This memo tracks a search on GaNi2Ru (Heusler). The pressure is varied until the mean nearest-neighbour distance is 2.4854 Å within 0.0020 Å. All runs use PET-OMat-S in UPET. The calculations cover 0, 4, 8 and 12 GPa. No other settings are available.

At 0 GPa, the first calculation gives 2.5300 Å. The value so far is too high. Since pressure usually brings the atoms closer together, the next setting is 8 GPa. It gives 2.4988 Å.

A linear estimate puts the target near 11.4 GPa. The run at 12 GPa, the nearest available, gives 2.4851 Å. The target was 2.4854 Å. This result is within the tolerance, so the search stops.